**Finding the biaxial strain in the (001) plane that gives ZrHfGe2O8 (I-4) a wanted minimum direct gap**

We want the minimum direct gap of ZrHfGe2O8 (I-4) to come to 6.113 eV, within 0.010 eV, by changing the biaxial strain in the (001) plane. Calculations with HSE06@PBE in GPAW 26.7.0 show when it does. Before these calculations, the structures had been relaxed with a different method, PBE. Only the settings -2.25, -1.5, -0.75 and 0 % are available for runs.

Start with 0 %: the result is 5.932 eV. The first result, taken at an end of the range, was too low. That leaves settings on one side only, so we go on with -1.5 %, which yields 6.113 eV. The result is within the tolerance, so no more runs are needed. The search took two runs.